Using PBEsol in VASP, I calculate the minimum optical phonon frequency of 11 crystals of space group P-3m1 one at a time until one gives 68 cm⁻¹ within 4 cm⁻¹. The volume per atom of each candidate is known from earlier calculations and is listed below.

| candidate | volume per atom (Å³) |
|---|---|
| Hf2TeN2 | 15.93 |
| InCu2Ag | 15.66 |
| Ta2Mo | 16.80 |
| AgAuSn2 | 22.53 |
| Rb2Al2Sb2O7 | 18.06 |
| CdPb2S3 | 23.59 |
| Y2CN2O2 | 13.66 |
| BaCd2As2 | 26.94 |
| Ce2ZrSe6 | 24.85 |
| In2BSb3 | 23.26 |
| CdPb2Se3 | 26.29 |

For crystals of space group P-3m1, a larger volume per atom has mostly gone with a lower minimum optical phonon frequency in earlier results, and this guided my choice.

Starting with CdPb2Se3, I obtain a minimum optical phonon frequency of 51 cm⁻¹. The result is too low. I move to a smaller volume per atom and try CdPb2S3 (23.59 Å³), which gives 49 cm⁻¹. The result for CdPb2S3 moved away from the target, against the rule of thumb, so the volume per atom is not all that counts. I continue the search. To bring the value up, I pick AgAuSn2, with a smaller volume per atom (22.53 Å³), and get 69 cm⁻¹. So this crystal is the one I was looking for, found after three runs.